## Target volume per atom of Cr3GaO (Pm-3m) and the corresponding pressure

A volume per atom of 10.37 Å³, within 0.03 Å³, was sought for Cr3GaO (Pm-3m) by varying the pressure. All runs were performed with vdW-DF-cx in SIESTA. Only the values 0, 5, 10 and 15 GPa can be sampled in the calculations.

The calculation at 0 GPa, the first of the series, gave 10.96 Å³.
Because pressure lowers the volume per atom, a value that is too high indicates on which side the next setting should lie. Accordingly, 10 GPa was tried, with a result of 10.56 Å³.
A straight line through the last two runs reaches the target at about 14.8 GPa. The nearest available setting, 15 GPa, gave 10.38 Å³.
The value agrees with the target of 10.37 Å³ within the tolerance, and the search was therefore stopped after three runs.